Among 12 crystals that contain boron, we look for one with an elastic constant C12 of 90.37 GPa, within 9.00 GPa. The elastic constant C12 is calculated with SevenNet-l3i5 in SevenNet for one candidate after another.

For each candidate, the table lists the volume per atom from earlier calculations.

| candidate | structure | volume per atom (Å³) |
|---|---|---|
| LiSiBS4 | I-4 | 18.588 |
| W5SiB2 | I4/mcm | 12.906 |
| Al2GaB2N5 | R3m | 8.985 |
| AlBBiAs | P3m1 | 22.711 |
| AlAg2BSe4 | I-4 | 22.508 |
| CrFeB2 | I4_1md | 8.283 |
| VMnB2O6 | R-3 | 9.706 |
| AlB6Sb7 | R3 | 19.974 |
| ZrRh3B2 | P6/mmm | 12.863 |
| GaB3Sb2P2 | R3m | 16.784 |
| BAs | zinc blende | 13.998 |
| NbMoB4 | P6/mmm | 9.099 |

For crystals that contain boron, earlier results suggest that volume per atom and elastic constant C12 mostly move in opposite directions. A candidate with a larger volume per atom is therefore likely to have a lower elastic constant C12, and we choose accordingly.

The first candidate is ZrRh3B2, and its elastic constant C12 comes out as 171.58 GPa. This is too high, so we turn to a crystal with a larger volume per atom: GaB3Sb2P2, whose volume per atom is 16.784 Å³. It gives 69.70 GPa. Since we are below the target, we choose a crystal with a smaller volume per atom. BAs, at 13.998 Å³, gives 94.67 GPa. This is the crystal we were looking for, and the search ends here after three runs.